## Finding the share of Cd replaced by Zn that gives CdTe (zinc blende) a target mean nearest-neighbour distance

This search asks at which share of Cd replaced by Zn the mean nearest-neighbour distance of CdTe (zinc blende) reaches 2.71 Å, within 0.01 Å. PBEsol calculations in VASP answer it. The data set contains runs at 0, 25, 50, 75 and 100 % only.

The search begins at 0 %, which gives 2.81 Å.

A value that is too high at the outermost setting leaves only one direction open. The search therefore tries 25 % next and obtains 2.71 Å. With this result inside the tolerance, the search is complete.